# A crystal with the wanted maximum zone-centre phonon frequency without LO shift among crystals that contain zinc

To find which of 13 crystals that contain zinc reaches a maximum zone-centre phonon frequency without LO shift of 228.68 cm⁻¹ (within 20.00 cm⁻¹), I calculated candidates one after the other using PBEsol in the unnamed code.

Here is the mean nearest-neighbour distance for each candidate, taken from earlier calculations:

| candidate | structure | mean nearest-neighbour distance (Å) |
|---|---|---|
| ZnS | rock salt | 2.5091 |
| Zn4CdTeSe4 | Imm2 | 2.4868 |
| Zn2Cd3Hg3Se8 | Cmm2 | 2.5261 |
| Zn2Si | antifluorite | 2.5181 |
| SrZnCdAs2 | P3m1 | 2.7218 |
| MgZnHgTe3 | P3m1 | 2.7089 |
| Zn4SeS3 | Pm | 2.3339 |
| BaZnSO | Cmcm | 2.2685 |
| Ba2Zn3As2O2 | I4/mmm | 2.4256 |
| MgZn5Se6 | Pmm2 | 2.4488 |
| Y4Zn2CuIr | R-3m | 2.9640 |
| SrZnTeO | Cmcm | 2.1562 |
| ZnAu2GeTe4 | I-4 | 2.6505 |

The guide here was a trend from earlier results for crystals that contain zinc, in which a larger mean nearest-neighbour distance mostly comes with a lower maximum zone-centre phonon frequency without LO shift.

ZnS came first and gave 108.92 cm⁻¹.

That is too low, so the next candidate needed a smaller mean nearest-neighbour distance: Zn4SeS3, with 2.3339 Å. It gave 333.03 cm⁻¹.

A straight line through the last two results puts the target at a mean nearest-neighbour distance of about 2.4155 Å. Of the candidates left, Ba2Zn3As2O2 comes nearest (2.4256 Å), and it gave 404.73 cm⁻¹.

With Ba2Zn3As2O2, the value went the wrong way despite the rule of thumb. The mean nearest-neighbour distance evidently isn't the whole story. To bring the value down, I chose Zn4CdTeSe4, with a larger mean nearest-neighbour distance of 2.4868 Å, and it gave 226.52 cm⁻¹.

That puts it within the tolerance, so I stopped the search with this crystal.